Reaching a wanted volume per atom in CsCdBr3 (P6_3/mmc): a scan of the strain along [11-20] under uniaxial stress

Calculations with PBE in Quantum ESPRESSO 7.5 are used to find the strain along [11-20] under uniaxial stress at which CsCdBr3 (P6_3/mmc) has a volume per atom of 37.197 Å³, to within 0.040 Å³. The choice is limited to -1, 0, +1 and +2 %, because runs were possible only at these settings.

We start at 0 %, which gives 37.328 Å³. Up to this point the value was too high. It is known that stretching a crystal usually gives it more volume, so the search moved to -1 % and obtained 37.122 Å³. Settings -1 % and 0 % are neighbours, and their results bracket 37.197 Å³. Since neither result falls within the tolerance, no setting was found. The closest result, 37.122 Å³, belongs to -1 %. A linear estimate places the target at about -0.6 %.